Finding the pressure that gives MnMoN2 (P-6m2) a chosen lattice parameter c

The task is to find the pressure at which the lattice parameter c of MnMoN2 (P-6m2) reaches 10.5720 Å, within 0.0050 Å. We answer this with SevenNet-l3i5 calculations in SevenNet. In this workflow the setting can take the values 0, 3, 6, 9 and 12 GPa and nothing in between.

At 0 GPa, the first calculation gives 10.6812 Å. So far the result is too high, and pressure usually shortens the lattice parameters. The search therefore moves to 6 GPa, on the side that corrects this, and obtains 10.6247 Å. Fitting a straight line to the last two runs places the target at about 11.6 GPa. We take 12 GPa, the nearest available setting, which yields 10.5728 Å. With that, the target is reached within the tolerance and the workflow stops.